## Looking through crystals of space group R-3m for a target maximum zone-centre phonon frequency without LO shift

Here is how I searched the 11 crystals of space group R-3m for one with a maximum zone-centre phonon frequency without LO shift of 842.13 cm⁻¹, to within 20.00 cm⁻¹. Each maximum zone-centre phonon frequency without LO shift was calculated separately with r2SCAN in VASP. The table below lists the mean atomic mass of each candidate, which was already known.

\begin{tabular}{lr}
\hline
candidate & mean atomic mass (u) \\
\hline
TlBiTe2 & 167.14 \\
RbBiF4 & 61.74 \\
MgSn & 71.51 \\
Ir & 192.22 \\
BP & 20.89 \\
CsBiF4 & 69.65 \\
YOF & 41.30 \\
KBiF4 & 54.01 \\
Rh3Si2Se2 & 74.69 \\
BaSiF6 & 34.93 \\
TlBiS2 & 119.37 \\
\hline
\end{tabular}

In earlier results for crystals of space group R-3m, the ones with a higher mean atomic mass mostly have a lower maximum zone-centre phonon frequency without LO shift, so I picked candidates with that in mind.

To begin with I took CsBiF4, which gave 432.83 cm⁻¹. Being too low, the result pointed to a crystal with a lower mean atomic mass. That was BP, at 20.89 u, with a result of 844.19 cm⁻¹. This is therefore the crystal the search was meant to find, reached after two runs.